### Screening crystals of space group Cm for a set value of band gap

Goal: find which of 11 crystals of space group Cm has a band gap of 1.62 eV, within 0.06 eV. Candidates are calculated one at a time with PBE in CP2K 2026.2. Before these calculations, all structures had been relaxed with PBEsol.

For guidance, the table gives the mean atomic mass of every candidate, already known.

| candidate | mean atomic mass (u) |
|---|---|
| Hf3Ta5C5 | 115.41 |
| Al7InSb2As2P4 | 51.31 |
| AlInS3 | 47.60 |
| Co7PtSiGe7 | 71.51 |
| ZrHf2TiO8 | 52.01 |
| Cs3Bi7Se12 | 127.69 |
| In2GeSnO7 | 48.45 |
| HfSn3Se2S6 | 73.74 |
| TaNb3O10 | 44.26 |
| Si3Ge2 | 45.90 |
| WSiC2 | 58.99 |

Among crystals of space group Cm, a higher mean atomic mass has mostly gone with a smaller band gap in earlier results, and the choice follows this.

1. The first calculation, for AlInS3, gives 1.54 eV.
2. This is too low, so next is a crystal with a lower mean atomic mass: Si3Ge2, with 45.90 u. It gives 0.57 eV.
3. Si3Ge2 goes against the expected trend and lands further from the target, so more than mean atomic mass matters here. The search continues. Since the value is too low, we pick TaNb3O10, whose mean atomic mass is lower at 44.26 u. The result is 1.59 eV.

This crystal is therefore the one looked for. Search complete after three runs.